## The volume per atom of Nb4AlC3 (P6_3/mmc) as a function of pressure: locating the target

The question for Nb4AlC3 (P6_3/mmc) is at which pressure its volume per atom reaches 12.24 Å³, within 0.03 Å³. We are answering it with PBEsol calculations in the unnamed code. The available settings are -2, -1, 0, 0.3, 0.7, 1.5, 3, 5, 7.5 and 10 GPa, and nothing in between can be run.

The first run, at 0 GPa, gives 12.73 Å³. So far the result is too high. Since pressure lowers the volume per atom, we moved to 3 GPa next, and that gave 12.57 Å³. A linear estimate from the last two runs points to about 9.19 GPa. The nearest available setting is 10 GPa, and it gives 12.23 Å³. We are now within the tolerance of the target, so no further runs are needed. In total the search took three runs.

Below is the complete list of runs, kept in the order they were made.

| pressure (GPa) | volume per atom (Å³) |
|---|---|
| 0 | 12.73 |
| 3 | 12.57 |
| 10 | 12.23 |